The aim is the strain along [100] under uniaxial stress at which the volume per atom of In (I4/mmm) comes to 26.50 Å³, within 0.01 Å³. The runs use PBE+D3 in VASP. Only the settings -2.4, -1.2, 0, +1.2 and +2.4 % can be computed.

Starting at 0 %, the value is 26.55 Å³.

The value so far is too high. Since stretching a crystal usually gives it more volume, the next run uses -1.2 %, which gives 26.50 Å³. The value falls within the tolerance, and no further runs are needed.